We search 10 films with (11-20) faces for an ionisation energy of 5.603 eV, within 0.040 eV. Each candidate is calculated in turn with PBE+D3(BJ) in CP2K 2026.2. The geometries come from an earlier relaxation with PBEsol. The band gap of each candidate is known from earlier calculations. The values are listed below.

```
candidate,crystal structure,film,band gap (eV)
AlBiO3(11-20),R-3,5.0 Å,2.7
Al4SbAsP2(11-20),R3m,10.0 Å,0.4
MgZnO2(11-20),R3m,9.7 Å,1.9
Si2GeC(11-20),R3m,3.4 Å,0.6
GaIn2N3(11-20),P3m1,5.1 Å,0.6
GaAs(11-20),wurtzite,12.0 Å,1.2
InGaZnO4(11-20),R3m,5.0 Å,1.2
ZnCdHgTe3(11-20),P3m1,6.7 Å,1.5
Zn3CdO4(11-20),P3m1,4.9 Å,1.4
SiC(11-20),wurtzite,"7.7 Å, H-capped",3.1
```

The choice follows a trend seen in earlier results for films with (11-20) faces. Those with a larger band gap mostly have a higher ionisation energy. The search begins with Al4SbAsP2(11-20), which gives an ionisation energy of 4.999 eV. The result is too low. We turn to a larger band gap and choose ZnCdHgTe3(11-20) (1.5 eV). It yields 5.054 eV. Since the result is too low, AlBiO3(11-20) comes next. Its band gap of 2.7 eV is larger. The calculation gives 5.946 eV. The last two results suggest, on a straight line, a band gap of about 2.2 eV. So MgZnO2(11-20) comes next, with 1.9 eV. It gives 5.595 eV. This is the crystal that was looked for. The search took four runs.